Calculations with PBE in VASP are made for one candidate at a time, to find which of 9 crystals of space group C2/c has a formation energy of -2.77 eV/atom within 0.08 eV/atom.

For each candidate, the mean nearest-neighbour distance from earlier calculations is shown in the table.

```
candidate	mean nearest-neighbour distance (Å)
Li2HfO3	2.07
MgRuO3	1.96
ScAlInN3	2.15
TaNbAg2O6	2.05
Sc2GaN3	2.20
SiO2	1.62
Na2PbO2	2.22
RbFeTe2	2.85
NaSbO2	2.08
```

Earlier results for crystals of space group C2/c indicate that a larger mean nearest-neighbour distance mostly comes with a higher formation energy, and the candidates are chosen with this in mind.

TaNbAg2O6 is calculated first and yields -1.96 eV/atom. The value lies above the target. The next candidate, SiO2, has a smaller mean nearest-neighbour distance (1.62 Å) and yields -2.81 eV/atom. The target value of -2.77 eV/atom is reached with this crystal, after two runs in total.